Task: among 9 films with (0001) faces, find one with a surface energy of 2.0 J/m² to within 0.1 J/m². Candidates are calculated one after another with PET-MAD-S 1.6+D3(BJ) in UPET. For a start, here is the mean nearest-neighbour distance of each candidate from earlier calculations.

```
candidate	crystal structure	film	mean nearest-neighbour distance (Å)
Ge3N4(0001)	P6_3/m	6.2 Å	1.7714
MoSn2(0001)	P6_222	4.9 Å	2.7979
Si3N4(0001)	P6_3/m	5.9 Å	1.6531
Ga2O3(0001)	R-3c	9.0 Å	1.8686
AlGaO3(0001)	R-3	8.8 Å	1.8459
Al2O3(0001)	R-3c	6.5 Å	1.7755
In2S3(0001)	R-3c	8.7 Å	2.5728
Sc2O3(0001)	P-3m1	5.5 Å	2.1128
B6P(0001)	R-3m	7.9 Å	1.7222
```

Earlier results for films with (0001) faces show that those with a larger mean nearest-neighbour distance mostly have a lower surface energy, which helps pick the next candidate.

Starting with Sc2O3(0001): 0.9 J/m².

That falls short. Trying a smaller mean nearest-neighbour distance with Si3N4(0001) (1.6531 Å) gives 3.1 J/m².

The linear estimate points to a mean nearest-neighbour distance of about 1.8830 Å. Closest among the rest is Ga2O3(0001), with 1.8686 Å. Result: 1.5 J/m².

Linear estimate: a mean nearest-neighbour distance of about 1.8013 Å. The nearest remaining candidate is Al2O3(0001) at 1.7755 Å, which gives 2.0 J/m².

This one fits 2.0 J/m² within the tolerance, so the search ends here after four runs.